The objective was a lattice parameter a of 4.715 Å (tolerance 0.010 Å) for TiO2 (rutile), adjusted through the share of Ti replaced by Hf. Runs were done in the unnamed plane-wave code with PBEsol. Runs were possible only at 0, 25, 50, 75 and 100 %.

At 75 %, the initial run yielded 4.771 Å.

Too high. A further run at 50 % was made to establish the direction and returned 4.715 Å.

The target of 4.715 Å was met at 50 %, with 4.715 Å, after two runs.